We searched for the biaxial strain in the (0001) plane that brought the mean nearest-neighbour distance of ZnSiN2 (P3m1) to 1.802 Å, within 0.001 Å, using PBE calculations performed with VASP 6.6.1. The grid of settings comprised 0, +0.75, +1.5 and +2.25 % only.

The initial setting was 0 %, giving 1.792 Å. Because stretching a crystal usually moves its atoms apart, and the result up to that point was too low, +1.5 % was chosen next. It gave 1.802 Å. This was within the tolerance, and the search ended.